## Biaxial strain in the (001) plane required for a target mean nearest-neighbour distance in AlBN2 (P-4m2)

The question considered is which biaxial strain in the (001) plane brings the mean nearest-neighbour distance of AlBN2 (P-4m2) to 1.662 Å, with a tolerance of 0.002 Å. It is answered by LDA calculations in Quantum ESPRESSO 7.5. Calculations are available only at the following settings: -3.6, -2.4, -1.2 and 0 %.

Starting at −3.6 %, the value obtained is 1.651 Å. As stretching a crystal usually moves its atoms apart, and the value obtained so far was too low, the search continued with −2.4 %. The result was 1.661 Å. This meets the target: at −2.4 %, the value is 1.661 Å.